## Screening crystals that contain lutetium for a set formation energy

Among 11 crystals that contain lutetium, we search for one with a formation energy of -0.74 eV/atom, within 0.10 eV/atom, calculating each candidate in turn with PBE in VASP. The following table collects the mean nearest-neighbour distance of each candidate, as known from earlier calculations.

| candidate | structure | mean nearest-neighbour distance (Å) |
|---|---|---|
| LuTa2BiSe8 | Cm | 2.56 |
| LuSc3O6 | R3 | 2.09 |
| LuScTi2O6 | P-3m1 | 2.03 |
| Lu2ZnS4 | spinel | 2.48 |
| LuScN2 | C2/m | 2.29 |
| La3LuO6 | Cm | 2.30 |
| Lu2O3 | R-3c | 2.18 |
| LuAuSn | P6_3mc | 2.86 |
| K2LuAgCl6 | Fm-3m | 2.82 |
| Lu2ScZn9 | P-3m1 | 2.90 |
| LuGa2InO6 | R3 | 2.05 |

Among crystals that contain lutetium, a larger mean nearest-neighbour distance mostly goes with a higher formation energy, according to earlier results. The search uses this to pick its next candidate.

The search starts with Lu2ScZn9. Its formation energy is -0.22 eV/atom. To bring the value down, we try K2LuAgCl6, with a mean nearest-neighbour distance of 2.82 Å, which is smaller. It returns -1.81 eV/atom. A straight line through the last two results puts the target at a mean nearest-neighbour distance of about 2.87 Å. Of the remaining candidates, LuAuSn comes nearest with 2.86 Å, and it gives -0.73 eV/atom. This crystal fits the target, and the search finishes after three runs.